## Matching a required minimum direct gap within crystals that contain boron

Which of 16 crystals that contain boron has a minimum direct gap of 1.76 eV, within 0.10 eV? The minimum direct gap is calculated with LDA in CP2K, one candidate at a time. Structural relaxation was carried out in advance with rev-vdW-DF2.

The candidates are listed below together with their known mean atomic mass.

| candidate | structure | mean atomic mass (u) |
|---|---|---|
| AlBN2 | Pmma | 16.45 |
| Al2GaBN4 | Pmm2 | 23.82 |
| In3B5N8 | Pmm2 | 31.91 |
| ScBN2 | Pmm2 | 20.95 |
| B2SbN3 | C2/m | 30.90 |
| GaB5P2N4 | Cm | 20.15 |
| AlB5N6 | Amm2 | 13.76 |
| Al2GaBN4 | P3m1 | 23.82 |
| AlB3N4 | P-6m2 | 14.43 |
| AlGaBN3 | Cmcm | 24.92 |
| Y2GaBN4 | Pmm2 | 39.30 |
| InB7N8 | Cmm2 | 18.91 |
| YGaBN3 | Cmcm | 35.24 |
| B2SbN3 | P-3m1 | 30.90 |
| AlGaB2N4 | P-6m2 | 21.79 |
| ScAl2BN4 | P3m1 | 20.72 |

In earlier results for crystals that contain boron, the mean atomic mass and the minimum direct gap mostly change in opposite directions: a higher mean atomic mass is accompanied by a smaller minimum direct gap. The choice of candidates follows this trend. The first candidate is Y2GaBN4, and its minimum direct gap comes out as 0.38 eV. The value falls short of the target. Next, AlGaBN3 is chosen for its lower mean atomic mass (24.92 u), and 2.33 eV is obtained. As the value lies above the target, B2SbN3 (P-3m1) is selected, having a higher mean atomic mass of 30.90 u. It gives 1.82 eV. The search is ended here, since this crystal is the one sought. It was found after three runs.